This search looks for the biaxial strain in the (001) plane at which SiGe2Pb (P-4m2) has an in-plane stress of -0.432 GPa, within 0.080 GPa. Each run uses rev-vdW-DF2 in VASP 6.6.1. Runs are available only at -1, -0.5, +0.5 and +1 %.

The search starts at +1 %. The result is 0.778 GPa. The last result was too high. The next setting was chosen on the side indicated by a known effect. That effect is that more stretching needs more tensile stress. With +0.5 %, the value is 0.400 GPa.

The last two runs, joined by a straight line, point to about -0.60 %. The next run is at -0.5 %, the nearest setting. It gives -0.419 GPa. The search finished after three runs. The last result is within the tolerance.